Among 14 crystals that contain fluorine, a crystal with a minimum direct gap of 8.54 eV, within 0.20 eV, is sought. Candidates are calculated one after another with PBE, using GPAW.

The following table lists the candidates with their previously known mean atomic mass.

```
candidate          structure  mean atomic mass (u)
Cs2HF                   R-3m                  71.5
TiPb3F10                Pmmm                  61.4
Pb2BrClF2               P4mm                  94.6
KNaZn2F6               Fm-3m                  30.7
Ca2PF                   R-3m                  32.5
CsPbF3      cubic perovskite                  79.4
PbF2                fluorite                  81.7
NaSbF4                  R-3m                  36.8
CsRbClF                 P4mm                  68.2
BeF2                  rutile                  15.7
CsBe2BO3F2               R32                  27.5
SrClF                 P4/nmm                  47.4
Mg3CdF8                 C2/m                  28.1
CaF2                  rutile                  26.0
```

Earlier results for crystals that contain fluorine show that those with a higher mean atomic mass mostly have a smaller minimum direct gap. This guides the choice of candidates. For CsPbF3, the first candidate, the result is 2.87 eV. The result lies below the target. Moving to a lower mean atomic mass, the next candidate is BeF2 (15.7 u), which gives 8.49 eV. This crystal is therefore the one sought, and the search ends here.